### Selecting one of the films with (010) faces by its density of states near the Fermi level

Which of 9 films with (010) faces has a density of states near the Fermi level of 0.65 states/eV per atom, within 0.01 states/eV per atom? The density of states near the Fermi level is calculated for one candidate at a time with PBE in VASP 6.6.1. Earlier calculations provide the mean nearest-neighbour distance of every candidate. The table shows them.

```json
[
  {"candidate": "TiNbO4(010)", "crystal structure": "Cmmm", "film": "3.4 Å", "mean nearest-neighbour distance (Å)": 1.9543},
  {"candidate": "YbZrSi2(010)", "crystal structure": "Amm2", "film": "8.2 Å", "mean nearest-neighbour distance (Å)": 2.6365},
  {"candidate": "Zn2CrTe3(010)", "crystal structure": "Imm2", "film": "6.6 Å", "mean nearest-neighbour distance (Å)": 2.6334},
  {"candidate": "TaMo(010)", "crystal structure": "Cmmm", "film": "11.7 Å", "mean nearest-neighbour distance (Å)": 2.7475},
  {"candidate": "NiSb2(010)", "crystal structure": "Pnnm", "film": "12.8 Å", "mean nearest-neighbour distance (Å)": 2.5276},
  {"candidate": "HfPtSi2(010)", "crystal structure": "Pmc2_1", "film": "20.4 Å", "mean nearest-neighbour distance (Å)": 2.5512},
  {"candidate": "VW2Si4Ge2(010)", "crystal structure": "Fmmm", "film": "12.0 Å", "mean nearest-neighbour distance (Å)": 2.5745},
  {"candidate": "ScNiSi(010)", "crystal structure": "Pnma", "film": "6.0 Å", "mean nearest-neighbour distance (Å)": 2.4660},
  {"candidate": "Ni2PtIrSi4(010)", "crystal structure": "–", "film": "12 Å, Pt at the surface", "mean nearest-neighbour distance (Å)": 2.3435}
]
```

Earlier results on films with (010) faces give a trend. Where the mean nearest-neighbour distance is larger, the density of states near the Fermi level is mostly higher. The choice of candidate follows it.

1. The search starts with NiSb2(010). The result is 0.55 states/eV per atom.
2. Since this falls short of the target, the search moves to a larger mean nearest-neighbour distance. TaMo(010) has 2.7475 Å and gives 0.83 states/eV per atom.
3. A straight line through the last two results reaches the target at a mean nearest-neighbour distance near 2.6061 Å. The closest candidate still left is Zn2CrTe3(010) (2.6334 Å), which gives 0.65 states/eV per atom.

This is the crystal that was sought. The search ends.